We search for the biaxial strain in its plane at which the electron affinity of CdI2 (single layer) reaches 3.70 eV within 0.01 eV, using r2SCAN calculations in VASP. The available settings are limited to -2, -1, 0, +1 and +2 %.

We start at 0 % and obtain 3.77 eV. Since one run alone does not reveal the direction and the value is too high, we try +1 % next and obtain 3.80 eV. From a straight line through the two most recent runs, the target lies at roughly -2.3 %. At -2 %, the closest available setting, we find 3.70 eV. The search therefore ends after three runs, since the result falls within the tolerance.